Crystals that contain tantalum screened for net spin moment per atom

This section searches 12 crystals that contain tantalum for a net spin moment per atom of 0.692 μB, within 0.020 μB. Calculations are done individually with VASP 6.6.1, using r2SCAN. The crystal structures had been relaxed with PBEsol before these calculations. Values of density of states near the Fermi level for each candidate, from earlier calculations, are listed below.

| candidate | DOS within 0.2 eV of the Fermi level (states/eV per atom) |
|---|---|
| TaCoNiRu (F-43m) | 0.94 |
| TaCo (WC type) | 0.92 |
| TaMnGa2 (Cmmm) | 0.44 |
| TaCo2Ru2Mo (Imm2) | 0.97 |
| Ta2MnFe (P4/mmm) | 0.58 |
| Ti3Ta3C4 (P3m1) | 0.39 |
| Ti2Ta2NiRu5 (P4mm) | 0.56 |
| Ti2Ta (cubic Laves) | 1.25 |
| TiTaO4 (Cmmm) | 0.44 |
| TaCo6SiGe (P-6) | 0.72 |
| TaMn (Cmmm) | 0.94 |
| ErTaO4 (I-4m2) | 0.88 |

Earlier results show that net spin moments per atom of crystals that contain tantalum mostly rise with their densities of states near the Fermi level. The choice of candidates follows this.

Starting with Ta2MnFe, the result is 0.221 μB. Too low. Moving to a higher density of states near the Fermi level, the next run is TaCo2Ru2Mo (density of states near the Fermi level 0.97 states/eV per atom), with a result of 0.628 μB. Since the value is below the target, Ti2Ta is chosen next for its higher density of states near the Fermi level of 1.25 states/eV per atom. It yields 0.691 μB. This meets the target of 0.692 μB, so the search ends with this crystal after three runs.